Goal: a Debye temperature of 221.91 K, to within 5.00 K. The candidates are 12 crystals that contain iodine. PET-OMat-S calculations in UPET 0.3.1 are run for one at a time. Each candidate comes with a known mean atomic mass:

```
candidate	mean atomic mass (u)
CsPbI2Cl (Pmmm)	125.9
Na4SrSe2I2 (P4/mmm)	65.7
NaLaPI (P4/mmm)	79.9
NaLaSbI (P4/mmm)	102.6
CrCuAsI (R3m)	79.3
SrCaAsI (Pmm2)	82.4
CsPbI3 (cubic perovskite)	144.2
Li2IBr (P4/mmm)	55.2
CuAuI2 (R3m)	128.6
NaLaAsI (P4/mmm)	90.9
NaLaBiI (P4/mmm)	124.4
Cs3SbAsI9 (P3m1)	124.1
```

For crystals that contain iodine, earlier results help. When the mean atomic mass is higher, the Debye temperature is mostly lower. The choice follows this trend. The first candidate is Na4SrSe2I2. Its Debye temperature comes out at 140.08 K. Too low. We move to a lower mean atomic mass and pick Li2IBr (55.2 u). The result is 219.11 K. Close enough. This is the crystal with a result near 221.91 K, and no more candidates are needed.